Finding the pressure that gives CuAgO4 (Amm2) the wanted volume per atom

Which pressure gives CuAgO4 (Amm2) a volume per atom of 10.40 Å³, within 0.07 Å³? Calculations with PET-MAD-S 1.6 in UPET settle this. Only 0, 2.5, 5 and 7.5 GPa are available as settings for the runs.

Starting at 0 GPa, we obtain 10.59 Å³. With the value too high, we turn to 2.5 GPa, because pressure lowers the volume per atom. This run gives 10.23 Å³. No setting reaches 10.40 Å³ within the tolerance. The target lies between the results for 0 GPa and 2.5 GPa, but neither comes close enough. The closest is 2.5 GPa, with 10.23 Å³. A straight line between the two results reaches 10.40 Å³ at about 1.3 GPa.